We search 11 films that contain gallium for one with a surface energy of 1.132 J/m², within 0.040 J/m², and calculate the surface energy with PBEsol in Quantum ESPRESSO for one candidate at a time.

Earlier calculations give the mean nearest-neighbour distance for each candidate, as the table lists.

```
candidate         crystal structure    film  mean nearest-neighbour distance (Å)
Ga5As3P2(100)                  Imm2   3.9 Å                                 2.33
GaInO3(001)                    C2/m  11.8 Å                                 1.90
MgScGaO4(11-20)                 R3m   4.9 Å                                 1.93
Ga2In2SbAs3(010)                 Cm   6.3 Å                                 2.53
GaIn2SbAs2(100)                Imm2   8.6 Å                                 2.54
Ga2O3(0001)                    R-3c  11.2 Å                                 1.89
GaN(110)                zinc blende   9.5 Å                                 1.90
Ga3Sb2As(100)                 I-4m2   6.3 Å                                 2.55
Ga2AsN(11-20)                  P3m1   7.1 Å                                 2.03
Ga2InAs2P(100)                I-4m2   8.1 Å                                 2.43
GaBiO3(11-20)                   R3c   8.3 Å                                 1.93
```

Earlier results for films that contain gallium show that those with a larger mean nearest-neighbour distance mostly have a lower surface energy, and this guides the choice.

Our first calculation, for Ga5As3P2(100), yields a surface energy of 0.615 J/m².

The last value lies below the target, so the next candidate needs a smaller mean nearest-neighbour distance. We choose Ga2AsN(11-20) (2.03 Å), which gives 0.129 J/m².

Against the rule of thumb, Ga2AsN(11-20) takes us further from the target. The mean nearest-neighbour distance is clearly not all that counts, and we go on. We are below the target and move to a smaller mean nearest-neighbour distance: Ga2O3(0001), at 1.89 Å, yields 1.109 J/m².

With this result the crystal matches 1.132 J/m², and the search stops after three runs.